Among 12 crystals of three elements, a crystal with a band gap of 0.28 eV, within 0.06 eV, was sought by calculating the band gap of one candidate after another with SCAN in VASP 6.6.1. All calculations start from geometries that had been relaxed with HSE06. For all candidates, the mean atomic mass is known beforehand, as shown below.

\begin{tabular}{lr}
\hline
candidate & mean atomic mass (u) \\
\hline
Nb2MoO8 (Cmm2) & 37.25 \\
AlSiP3 (Pnma) & 29.60 \\
Sc5GaN6 (C2/m) & 31.55 \\
NbTlF8 (Amm2) & 44.93 \\
HfPb2Se4 (I4/mmm) & 129.82 \\
ZnGeAs2 (I-42d) & 71.96 \\
V2CuO6 (P-1) & 29.05 \\
Pt2SeS (P4\_2) & 125.30 \\
NbCuN2 (R-3m) & 46.12 \\
Ge3Se5O (P1) & 69.86 \\
Ga4SbAs3 (P6\_3mc) & 78.18 \\
GaCuSe2 (R-3m) & 72.80 \\
\hline
\end{tabular}

In earlier results for crystals of three elements, the band gap mostly falls as the mean atomic mass rises, and this relation guided which candidate came next. The first candidate is Ge3Se5O, whose band gap comes out as 1.33 eV. Too high a value calls for a higher mean atomic mass, so Pt2SeS, with 125.30 u, follows and gives 0.30 eV. Its result meets the target of 0.28 eV within the tolerance, which identifies it as the crystal sought.